At which pressure does the lattice parameter c of Ge (P6_3/mmc) attain 6.421 Å, within a tolerance of 0.006 Å? This question is addressed by Tersoff calculations in LAMMPS. The available runs are restricted to settings of 0, 1.5, 3 and 4.5 GPa.

The search starts at 0 GPa and returns 6.532 Å. The value obtained so far is too high. Since pressure usually shortens the lattice parameters, the next run used 1.5 GPa, which gave 6.491 Å.

The straight line through the preceding two runs meets the target at roughly 4.1 GPa. At the nearest available setting, 4.5 GPa, the result is 6.417 Å. With this result inside the tolerance, the search is complete after three runs in total.